# A target band gap among crystals that contain calcium

Among 11 crystals that contain calcium, we look for a band gap of 1.8 eV, within 0.2 eV. Calculations with r2SCAN in VASP 6.6.1 handle one candidate at a time. The following table shows the formation energy of each candidate. These values come from earlier calculations.

```
candidate            formation energy (eV/atom)
Ca3SeS2 (P-6m2)                         -2.3307
CaLaPO (R-3m)                           -2.3208
CsCaI3 (Cmcm)                           -1.9942
CaAs2O6 (P-31m)                         -1.9835
BaCaZrHfO6 (I-4)                        -3.6499
Ca6GeO8 (Fm-3m)                         -2.9848
Ca2AuN (Cmcm)                           -0.9368
Ca3MgF8 (Pm-3m)                         -4.0880
CaAl2 (cubic Laves)                     -0.3596
CsCa4AsO3 (P-6m2)                       -2.1071
Na3CaYSe4 (P-43m)                       -1.5039
```

For crystals that contain calcium, the formation energy and the band gap tend to move in opposite directions. Earlier results show that a higher formation energy mostly means a smaller band gap. The search follows that hint.

1. Starting with Ca3SeS2, we get 2.3 eV.
2. That is too high, so the next candidate should have a higher formation energy. The choice is CsCa4AsO3, whose formation energy is -2.1071 eV/atom. It gives 1.8 eV.

This crystal matches 1.8 eV closely enough. The search is over.